The question is which of 11 crystals of two elements has a density of 4.01 g/cm³, within 0.40 g/cm³. The density is calculated with vdW-DF-C09 in SIESTA 5.4.2, one candidate at a time. The table below gives the known mean atomic mass of every candidate.

```
candidate,structure,mean atomic mass (u)
SiO2,rutile,20.03
TiTa,P-3m1,114.41
CdN2,Pna2_1,46.81
In2Cu,I4/mcm,97.73
RuO4,C2/c,33.01
MoC,WC type,53.98
HfCl3,P-31m,71.21
MoSe3,Imma,83.22
Ni3Pt,Cu3Au type,92.79
GeSe2,rutile,76.86
ScAu4,I4/m,166.57
```

Among crystals of two elements, a higher mean atomic mass usually goes with a higher density. The search uses this to pick the next candidate.

1. The search starts with In2Cu. The result is 8.31 g/cm³.
2. This lies above the target. Next is MoC, whose mean atomic mass is lower, at 53.98 u. Its result is 8.73 g/cm³.
3. MoC did not follow the tendency. Its result is further from the target. The mean atomic mass is not the whole story, and the search goes on. Since the value is too high, SiO2 is tried next for its lower mean atomic mass of 20.03 u. It gives 4.17 g/cm³.

The search is complete after three runs. This crystal meets the target.